Among 12 crystals that contain lanthanum, which one has a density of 5.467 g/cm³? The tolerance is 0.200 g/cm³. Candidates are calculated one after another with PBEsol in GPAW. For every candidate, the mean atomic mass is known in advance. It is listed below.

| candidate | structure | mean atomic mass (u) |
|---|---|---|
| LaCdCuAu | F-43m | 128 |
| LaCo5 | P6/mmm | 72 |
| LaGaNi4 | P-6m2 | 74 |
| La2AlNiO6 | P4/mmm | 46 |
| La2ScTl9 | P-3m1 | 180 |
| KLaFeBiO6 | F-43m | 54 |
| RbLaSi4 | C222_1 | 56 |
| La2Ru6SiGe3 | P-6m2 | 94 |
| La2MnGa6 | Fm-3m | 83 |
| Ba2LaAg5Te6 | C2/m | 123 |
| LaYTa2O8 | C2 | 60 |
| LaGa3Pd2 | P6/mmm | 93 |

Among crystals that contain lanthanum, a higher mean atomic mass mostly goes with a higher density. The search uses this rule to choose the next candidate.

We start with RbLaSi4. The calculation gives 4.016 g/cm³. Too low, so we move to a higher mean atomic mass. The candidate is LaGaNi4, at 74 u. The calculation yields 8.470 g/cm³. A straight line through the last two results puts the target at a mean atomic mass of about 62 u. Of the crystals left, LaYTa2O8 comes nearest with 60 u, and it gives 7.760 g/cm³. After three runs, the screening stops without a suitable crystal. The wanted mean atomic mass should lie between 56 u and 60 u, given the results and the rule that guided the search. No candidate left to try falls inside this window. The nearest value came from RbLaSi4, with 4.016 g/cm³.